**Finding the biaxial strain in the (001) plane at which Zn10TeSe8S (Cm) reaches a target density**

The question here is at which biaxial strain in the (001) plane the density of Zn10TeSe8S (Cm) reaches 5.32 g/cm³, within 0.01 g/cm³. Calculations with PBE+D3(BJ) in SIESTA are used to answer it. Within this work, runs are possible at -3, -2, -1 and 0 % and at no other settings.

Starting at 0 %, the calculation gives 5.27 g/cm³. It is known that stretching a crystal usually lowers its density. With the present value too low, the next run therefore uses −1 %, which yields 5.32 g/cm³. Here the tolerance is met, and the search stops after two runs in total.